### Screening crystals that contain manganese by mean nearest-neighbour distance

This entry identifies which of 9 crystals that contain manganese has a mean nearest-neighbour distance of 1.92 Å, within 0.02 Å. It calculates the mean nearest-neighbour distance for one candidate at a time with PBEsol in GPAW 26.7.0.

The candidates and their known mean atomic masses are as follows.

```
candidate      structure  mean atomic mass (u)
CsMnP             P4/nmm                    73
Ti2MnAl2FePt2      P-4m2                    81
BaMnF6             Fm-3m                    38
Mn2Fe3Co3           Pmmm                    57
NaMnAs            P4/nmm                    51
SrMnNiAs2          I-4m2                    70
LaMn4In8          I4/mmm                    98
MnTl2GeTe4         I-42m                   131
MnCr3GaIn           P4mm                    66
```

The search relies on a trend from earlier results for crystals that contain manganese: where the mean atomic mass is higher, the mean nearest-neighbour distance is mostly larger as well.

Starting with Ti2MnAl2FePt2, the search obtains 2.60 Å.

That is too high, so the next candidate has a lower mean atomic mass: BaMnF6, with a mean atomic mass of 38 u. It gives 1.91 Å.

This crystal meets the target of 1.92 Å, so no further candidate follows.